# Identifying a crystal with a given change in volume per atom among yttrium-doped crystals

To determine which of 12 yttrium-doped crystals has a change in volume per atom of -0.8 % (tolerance 0.1 %), successive r2SCAN calculations were performed in VASP 6.6.1, one candidate at a time. Earlier calculations provide the distance to the site's neighbours of each candidate. These are collected in the following table.

```json
[
  {"candidate": "ZrHfO4", "crystal structure": "I4_1/a", "defect": "Y-doped, cell of 24 atoms", "mean distance to neighbours (Å)": 2.27},
  {"candidate": "ScTaO4", "crystal structure": "P2/c", "defect": "Y-doped, cell of 24 atoms", "mean distance to neighbours (Å)": 2.24},
  {"candidate": "LaSn3", "crystal structure": "Cu3Au type", "defect": "Y-doped, cell of 32 atoms", "mean distance to neighbours (Å)": 3.34},
  {"candidate": "HfSiC2", "crystal structure": "R3m", "defect": "Y-doped, +2.25% biaxial strain in the (0001) plane, cell of 28 atoms", "mean distance to neighbours (Å)": 2.30},
  {"candidate": "Ta", "crystal structure": "bcc", "defect": "Y-doped, cell of 32 atoms", "mean distance to neighbours (Å)": 2.97},
  {"candidate": "TiPtGe", "crystal structure": "half-Heusler", "defect": "Y-doped, cell of 24 atoms", "mean distance to neighbours (Å)": 2.72},
  {"candidate": "TiN", "crystal structure": "rock salt", "defect": "Y-doped, cell of 32 atoms", "mean distance to neighbours (Å)": 2.25},
  {"candidate": "MgZnO2", "crystal structure": "Cm", "defect": "Y-doped, cell of 36 atoms", "mean distance to neighbours (Å)": 2.14},
  {"candidate": "SrSiO3", "crystal structure": "cubic perovskite", "defect": "Y-doped, cell of 40 atoms", "mean distance to neighbours (Å)": 2.54},
  {"candidate": "HfIr3", "crystal structure": "Cu3Au type", "defect": "Y-doped, cell of 32 atoms", "mean distance to neighbours (Å)": 2.84},
  {"candidate": "LiSc2Pt", "crystal structure": "Heusler", "defect": "Y-doped, cell of 32 atoms", "mean distance to neighbours (Å)": 2.93},
  {"candidate": "ZrTiO4", "crystal structure": "P2/c", "defect": "Y-doped, cell of 24 atoms", "mean distance to neighbours (Å)": 2.33}
]
```

In previous work on yttrium-doped crystals, crystals with a larger distance to the site's neighbours were found for the most part to have a smaller change in volume per atom. This observation informed the order in which candidates were examined. The first candidate, Y-doped LiSc2Pt, gave a change in volume per atom of 1.4 %. Since the value was too high, Y-doped LaSn3 was calculated next, its distance to the site's neighbours of 3.34 Å being larger. The result was -0.8 %. This crystal thus satisfies the target of -0.8 % and concludes the search.